**Search over pressure for a given volume per atom of AlBN2 (P-6m2)**

The aim of this series of runs is to find the pressure at which the volume per atom of AlBN2 (P-6m2) reaches 12.243 Å³, within 0.040 Å³. Each run is a PBE+D3 calculation in GPAW. Calculations in this data set can be run only at 0, 0.5, 1, 1.5 and 2 GPa, and no intermediate settings are available.

A first calculation at 1.5 GPa returns 11.807 Å³. The value so far was too low, and since pressure lowers the volume per atom, the search moved to 0.5 GPa, which gave 12.220 Å³. The result falls within the tolerance around the target 12.243 Å³, which ended the search after two runs.